# Searching among crystals of space group R-3m that contain gold for a given density

This section searches 14 crystals of space group R-3m that contain gold for a crystal with a density of 15.3 g/cm³, to within 0.5 g/cm³. Each candidate in turn is calculated in SIESTA with PBEsol. As a guide, the known mean atomic mass of each candidate is collected in the table that follows.

```json
[
  {"candidate": "AuPt", "mean atomic mass (u)": 196.03},
  {"candidate": "ZnAu3", "mean atomic mass (u)": 164.07},
  {"candidate": "Li4InAuSn2", "mean atomic mass (u)": 72.12},
  {"candidate": "CuAuSn", "mean atomic mass (u)": 126.41},
  {"candidate": "Au", "mean atomic mass (u)": 196.97},
  {"candidate": "Au3Pt2", "mean atomic mass (u)": 196.21},
  {"candidate": "KAuF6", "mean atomic mass (u)": 43.76},
  {"candidate": "AuPt4", "mean atomic mass (u)": 195.46},
  {"candidate": "NiAu", "mean atomic mass (u)": 127.83},
  {"candidate": "AgAu", "mean atomic mass (u)": 152.42},
  {"candidate": "YAuO2", "mean atomic mass (u)": 79.47},
  {"candidate": "In3Au2Sn", "mean atomic mass (u)": 142.85},
  {"candidate": "Ni3Au3Sn2", "mean atomic mass (u)": 125.55},
  {"candidate": "Au2IO3", "mean atomic mass (u)": 94.81}
]
```

Within crystals of space group R-3m that contain gold, earlier results show the density mostly rising as the mean atomic mass does, so that a higher mean atomic mass points to a higher density. This guides the selection.

1. For Au3Pt2, the first candidate, the calculation gives 20.1 g/cm³.
2. Above the target as it is, this result calls for a crystal with a lower mean atomic mass. The choice falls on AgAu, with 152.42 u, which gives 14.9 g/cm³.

This crystal is the one sought, and the search ends after two runs.